**A crystal with a wanted density among crystals of space group P-3m1 that contain oxygen**

Among 10 crystals of space group P-3m1 that contain oxygen, we search for one with a density of 6.1 g/cm³ within 0.1 g/cm³, calculating each candidate separately with MACE-MPA-0 in MACE 0.3.16.

The mean atomic mass of each candidate is already known and listed below.

```
candidate     mean atomic mass (u)
YBiO3                           69
Ba3Hf2SnO9                      69
Sr2MgNb2PbO9                    49
Y2CuAgO4                        52
SrTiAl2O6                       29
SrPbO2                          82
LaSc2AlO6                       35
Ba3CaTa2O9                      64
SrZrAl2O6                       33
SrHfAl2O6                       42
```

To guide the choice, we use a trend from earlier results for crystals of space group P-3m1 that contain oxygen: those with a higher mean atomic mass mostly have a higher density.

Starting with YBiO3, the calculation gives a density of 7.8 g/cm³. To bring the result down, the search picks a crystal with a lower mean atomic mass: Sr2MgNb2PbO9 (49 u). It gives 6.1 g/cm³. This is the crystal we were looking for, so the search ends.